At which share of Cl replaced by Br does the lattice parameter c of CsGeCl3 (R3m) come to 9.85 Å, give or take 0.03 Å? We answer this with r2SCAN runs in VASP 6.6.1. The available settings are limited to 0, 33.3, 66.7 and 100 %, and the answer must be sought among these.

First run at 100 %: 10.03 Å. Since the first run already used an extreme setting and its value was too high, the search can only move one way. 33.3 % is next and gives 9.67 Å. A straight line through the last two runs hits the target at about 67 %. The nearest available setting is 66.7 %, which gives 9.86 Å. This falls within the tolerance of the target, and the search ends after three runs.

The table below collects the runs above, oldest first.

| share replaced (%) | c (Å) |
|---|---|
| 100 | 10.03 |
| 33.3 | 9.67 |
| 66.7 | 9.86 |